This page records a search among 14 crystals that contain iodine for a density of 2.84 g/cm³, with a tolerance of 0.10 g/cm³. Each candidate is calculated in turn with PET-OMat-S in UPET.

Below, each candidate is listed with its known mean atomic mass.

| candidate | mean atomic mass (u) |
|---|---|
| NaSr2SiI (P4mm) | 70.6 |
| Rb2TeI6 (Fm-3m) | 117.8 |
| Sc2Ni2I3N3 (P-6m2) | 63.0 |
| Li6I3N (I4/m) | 43.6 |
| ZnTl2I4 (P2_1) | 140.2 |
| La2Cu2I (P-6m2) | 106.4 |
| Rb2InAuI6 (P4/mmm) | 124.4 |
| In2Tl2IBr2Cl (P4mm) | 120.1 |
| Ca2SnPI3 (P4/mmm) | 87.2 |
| Ca3CdI2N2 (Cmm2) | 64.3 |
| CaPI (Fmmm) | 66.0 |
| K3IO (Pm-3m) | 52.0 |
| CuAuI2 (R3m) | 128.6 |
| NaLiI6O16 (P-4) | 43.6 |

Among crystals that contain iodine, a higher mean atomic mass has mostly gone with a higher density in earlier results. We use this to choose the next candidate.

A first calculation, for Ca2SnPI3, yields a density of 4.19 g/cm³. The result is too high. Choosing a lower mean atomic mass, we take K3IO, whose mean atomic mass is 52.0 u, and get 2.78 g/cm³. This crystal is the one sought, which ends the search after two runs.